**Setting the biaxial strain in the (0001) plane to match a wanted volume per atom for AlAg (WC type)**

The question here is at which biaxial strain in the (0001) plane the volume per atom of AlAg (WC type) reaches 15.89 Å³, within 0.03 Å³. We answer it with SCAN calculations in VASP 6.6.1. You can choose from -1.6, -0.8, 0, +0.8 and +1.6 %. Other settings cannot be run.

Our first setting is 0 %, which gives 16.19 Å³. The result so far is too high. Since stretching a crystal usually gives it more volume, the next run moves to −1.6 %, which gives 15.89 Å³. That is close enough to 15.89 Å³, and the search ends after two runs.